Among 16 crystals that contain tellurium, we look for one whose volume per atom comes to 25.208 Å³, allowing 0.700 Å³. The volume per atom is obtained with PBEsol in VASP 6.6.1, candidate by candidate. The following table gives the mean atomic mass, known already, for all candidates.

```
candidate    structure  mean atomic mass (u)
Hg3Te2Se        C222_1                155.99
Co3Sn2Te2         R-3m                 95.63
Ge3TeSe2          P2/m                 83.91
Zn4TeSeS2        P-4m2                 66.53
Au2Ge2Te5        P-3m1                130.80
ZnCd2Te3          P3m1                112.17
CrW2TeO12         Imm2                 46.20
TaCu3TeSe3         R3m                 92.01
Ag2Te             Cmce                114.45
TaTeS            F-43m                113.54
Zn3SnTe4         Pm-3m                103.16
BaTe2           I4/mcm                130.84
In2CdTe4           I-4                121.78
CaGa2Te4          Cccm                 98.56
TeSe3            Im-3m                 91.13
AlInCuAuTe4        I-4                114.09
```

In the search that follows, one guide is the trend seen earlier for crystals that contain tellurium: where the mean atomic mass is higher, the volume per atom is mostly larger as well.

1. We begin with TeSe3, which gives 23.950 Å³.
2. This is too low, so a crystal with a higher mean atomic mass comes next: Co3Sn2Te2, with 95.63 u. It gives 17.900 Å³.
3. Here the rule of thumb fails, as the value for Co3Sn2Te2 has moved away from the target. Other factors besides the mean atomic mass must play a part, and further candidates are needed. With the last value too low, In2CdTe4 is taken next, as its mean atomic mass (121.78 u) is higher. The calculation yields 34.508 Å³.
4. Drawing a straight line through the last two points, one expects the target at a mean atomic mass of roughly 107.14 u. The nearest remaining crystal is Zn3SnTe4, with 103.16 u, which yields 24.807 Å³.

This crystal is the one sought, and the search ends after four runs.